# Finding the share of Co replaced by Ir that gives AlCo (CsCl type) a target mean nearest-neighbour distance

Target: a mean nearest-neighbour distance of 2.431 Å ± 0.004 Å for AlCo (CsCl type). The setting varied is share of Co replaced by Ir, and each run is an LDA calculation in Quantum ESPRESSO. The available settings are limited to 0, 33.3, 66.7 and 100 %.

The search begins at 33.3 %, which yields 2.439 Å. As the result exceeds the target and one run cannot indicate the way to go, a further calculation is done at 66.7 %, with a result of 2.494 Å. The result moved further from the target. A run on the opposite side, at 0 %, gives 2.418 Å. Between the neighbouring settings 0 % and 33.3 % the result passes through 2.431 Å, but no available setting lands within the tolerance. The best is 33.3 %, which gave 2.439 Å. By linear interpolation the target would be reached at about 21 %.

The table below lists every run described above, in the order in which they were carried out.

```
share replaced (%)  mean nearest-neighbour distance (Å)
33.3                                              2.439
66.7                                              2.494
0                                                 2.418
```